Finding a crystal with a chosen mean nearest-neighbour distance among crystals that contain vanadium

Which of these 16 crystals that contain vanadium has a mean nearest-neighbour distance of 2.1860 Å, within 0.0200 Å? We find out by running rev-vdW-DF2 in VASP 6.6.1 on one candidate at a time. We start with what we have, the mean atomic mass of every candidate:

```
candidate  structure  mean atomic mass (u)
V3WTe6Se2       P3m1                105.02
VI2Cl2          Cmmm                 75.13
VMoSe3S         P3m1                 69.31
V2GaC            R3m                 45.90
V2WMoTe8        Pmm2                116.87
ZrVSe3S         P3m1                 68.52
V2WMoO8        P-6m2                 42.47
Ti2VSe4S2       P3m1                 58.52
VCoTe4         P-6m2                103.38
V2TeSe2          R3m                 77.49
VMoTe2Se2      P-6m2                 93.34
VMoTe3Se        P3m1                101.44
VWTe2Se2        P3m1                107.99
TiVSnSe6        P3m1                 76.82
HfVPtSe6        P3m1                 99.82
V2WSe4S2        P3m1                 73.97
```

If we look at earlier results for crystals that contain vanadium, a higher mean atomic mass mostly comes with a larger mean nearest-neighbour distance. We choose the next candidate with that in mind.

First up is VMoTe2Se2. It comes out at 2.6198 Å. Too high. We move to a lower mean atomic mass and take V2GaC, whose mean atomic mass is 45.90 u. It gives 2.1822 Å. That matches what we want, so this crystal is our answer.